Task: find the strain along [001] under uniaxial stress that gave SnSeS (P2/m) a volume per atom of 24.19 Å³, to within 0.01 Å³. The calculations were done with PBE+D3(BJ) in VASP 6.6.1. The available settings were 0, +1, +2 and +3 %, and no calculations were made between or beyond them.

Starting at 0 %, we found 24.10 Å³.
At this stage the value was too low. It is known that stretching a crystal usually gives it more volume. The search therefore continued with +1 %, and the result was 24.19 Å³.
This was within the tolerance of the target, and the search ended after two runs.